Mean nearest-neighbour distance of TiTaSiGe (Pmn2_1) as a function of biaxial strain in the (100) plane

At which biaxial strain in the (100) plane does the mean nearest-neighbour distance of TiTaSiGe (Pmn2_1) come to 2.5979 Å, within 0.0006 Å? Calculations with PET-OMat-S in UPET 0.3.1 give the answer. Calculations are available only at the following settings: -1.5, -1, -0.5 and 0 %.

The first run, at 0 %, gives 2.6097 Å. We know that stretching a crystal usually moves its atoms apart. With the value too high, the next run uses -1 % and gives 2.6027 Å. A straight line through the two latest points meets the target at roughly -1.69 %, so the next run is at the nearest available setting, -1.5 %. It yields 2.5980 Å. This meets the target within the tolerance. In total the search took three runs.